The aim was to find, among 8 crystals of four elements, a crystal with a shear modulus of 18 GPa within 1 GPa. Calculations used Stillinger-Weber in LAMMPS 22 Jul 2025, one candidate after another.

The table below lists the volume per atom of each candidate from earlier calculations.

| candidate | volume per atom (Å³) |
|---|---|
| Zn2Hg3Te4Se (Imm2) | 30.353 |
| Cd5HgTe4Se2 (P3m1) | 31.846 |
| Zn5CdTe3Se3 (P3m1) | 26.272 |
| Zn7HgSe4S4 (Pm) | 22.058 |
| Zn2Hg2Se3S (Pm) | 24.618 |
| Hg4TeSeS2 (P3m1) | 27.730 |
| ZnCd4Se4S (Cm) | 25.999 |
| Zn6CdTe4Se3 (R3m) | 26.509 |

Earlier results for crystals of four elements show that those with a larger volume per atom mostly have a lower shear modulus. We used this to guide the choice.

1. The first candidate is Zn6CdTe4Se3. Its shear modulus is 26 GPa.
2. The result exceeds the target. Zn2Hg3Te4Se, with its larger volume per atom of 30.353 Å³, gives 17 GPa.

The result is within the tolerance, so the search ends with this crystal after two runs.